# Selecting one of the crystals of space group R3m by its maximum zone-centre phonon frequency without LO shift

Which of 12 crystals of space group R3m has a maximum zone-centre phonon frequency without LO shift of 555 cm⁻¹, within 20 cm⁻¹? Candidates are calculated one at a time with PBEsol in VASP 6.6.1.

The mean nearest-neighbour distance of each candidate is known from earlier calculations. The values are listed below.

```
candidate     mean nearest-neighbour distance (Å)
Zn2PI                                      2.3929
Al2GaIn2Sb5                                2.6919
AgAuCl2                                    2.5450
In5Sb3P2                                   2.6703
MgCdSe2                                    2.5878
CuSiPS                                     2.1644
CuGeAsTe                                   2.4274
LiCNO                                      1.4379
TlAuP2                                     2.4356
Al3Ga2Sb2As3                               2.5090
Mg3CdSe3S                                  2.5132
ZnAlInO4                                   1.9713
```

For crystals of space group R3m, earlier results link the mean nearest-neighbour distance to the maximum zone-centre phonon frequency without LO shift. Those with a larger mean nearest-neighbour distance mostly have a lower maximum zone-centre phonon frequency without LO shift. The search makes use of this trend.

Candidate 1 is MgCdSe2. Its maximum zone-centre phonon frequency without LO shift is 278 cm⁻¹.

The value lies below the target. The next choice is CuGeAsTe, with a smaller mean nearest-neighbour distance of 2.4274 Å. It gives 244 cm⁻¹.

The result for CuGeAsTe moved away from the target, against the rule of thumb. The mean nearest-neighbour distance is therefore not all that counts. Since the value is too low, CuSiPS is taken next for its smaller mean nearest-neighbour distance of 2.1644 Å. The result is 545 cm⁻¹.

This value is within the tolerance. The search ends with this crystal, after three runs.